The aim is to find the number of layers at which the ionisation energy of MoSe2 (P6_3/mmc) reaches 5.414 eV, within 0.010 eV. Calculations with LDA in GPAW 26.7.0 are used to answer this. Before these calculations, the structures had been relaxed with rev-vdW-DF2. Calculations are available only at the settings 1, 2, 3 and 4 layers.

The search begins at 1 layer, where the result is 5.578 eV. First run: extreme setting, value too high. Only the settings on one side remain, so 2 layers comes next. Result: 5.409 eV. This meets the target of 5.414 eV within the tolerance, and the search concludes after two runs.